Finding the strain along [0001] under uniaxial stress that gives Al4InP5 (R3m) a chosen minimum direct gap

For Al4InP5 (R3m), the minimum direct gap is to reach 1.861 eV, within 0.006 eV. The strain along [0001] under uniaxial stress needed for this is found with PBEsol calculations in SIESTA 5.4.2. The calculations cover only the settings -3, -2, -1 and 0 %.

The first run, at 0 %, gives 1.942 eV. Too high a result at the end of the range leaves only one direction open. The first run gave such a result. The next run therefore uses -1 %. It yields 1.900 eV. A straight line through the last two runs reaches the target at about -1.9 %. The nearest setting available is -2 %. It gives 1.858 eV. This lies close enough to the target of 1.861 eV. The search stops after three runs.